I look for a mean nearest-neighbour distance of 1.8282 Å, within 0.0500 Å, among 13 crystals that contain caesium. The calculations are done with SevenNet-l3i5 in SevenNet 0.13.0, one crystal at a time. The table below lists the mean atomic mass of each candidate, which is already known.

| candidate | structure | mean atomic mass (u) |
|---|---|---|
| Cs2TaNbO6 | P4/mmm | 64 |
| Cs2GeSnI6 | P4/m | 122 |
| CsKBr2 | P4/mmm | 83 |
| Cs2LiAlH6 | Fm-3m | 31 |
| CsAlSiO4 | Pnc2 | 36 |
| Cs3CuS | P6_3/mmc | 99 |
| Cs2RbCl3 | I4/mmm | 76 |
| CsLaNb2O7 | P4/mmm | 52 |
| CsMgCl3 | P6_3/mmc | 53 |
| Cs4KF5 | C2/m | 67 |
| CsGaS2 | C2/c | 67 |
| Cs2HfI3Cl3 | R3m | 103 |
| CsNbO3 | P4mm | 55 |

I rely on a pattern seen earlier for crystals that contain caesium: those with a higher mean atomic mass mostly show a larger mean nearest-neighbour distance. The first candidate is Cs2TaNbO6. It gives 2.2443 Å. Too high, then. I move to CsLaNb2O7, whose mean atomic mass is lower at 52 u, and get 2.1428 Å. That is too high, so I turn to a crystal with a lower mean atomic mass: CsAlSiO4, at 36 u. It gives 1.8436 Å. This is close enough to the target of 1.8282 Å, so I stop here with this crystal after three runs.